The strain normal to the plane of Te (P3_221) as a function of biaxial strain in the (0001) plane, with a search for a target value

The question is which biaxial strain in the (0001) plane brings the strain normal to the plane of Te (P3_221) to -1.505 % within 0.200 %. I calculate this with PBE+D3(BJ) in Quantum ESPRESSO. Only the settings -2, -1, +1 and +2 % can be calculated here.

Starting at -1 %, I get 0.772 %. Because a crystal that is stretched in a plane usually gets thinner across it and the current value is too high, the next setting to try is +1 %. It gives -0.795 %. A linear estimate gives about +1.9 %. The nearest setting to that is +2 %, where the result is -1.576 %. This result is within the tolerance, which ends the search after three runs.